Calculations with PET-MAD-S 1.6 in UPET 0.3.1 locate the biaxial strain in the (10-10) plane that brings the density of GaAlN2 (P3m1) to 4.718 g/cm³, within 0.005 g/cm³. The runs are restricted to 0, +0.5, +1 and +1.5 %.

Run one, at 0 %, gives 4.750 g/cm³. With the current value too high, the search moves to +1 %, because stretching a crystal usually lowers its density. This setting gives 4.683 g/cm³.

By a straight line through the two latest runs, the target lies at about +0.48 %, so +0.5 % is next, giving 4.716 g/cm³. The target of 4.718 g/cm³ is thus met within the tolerance.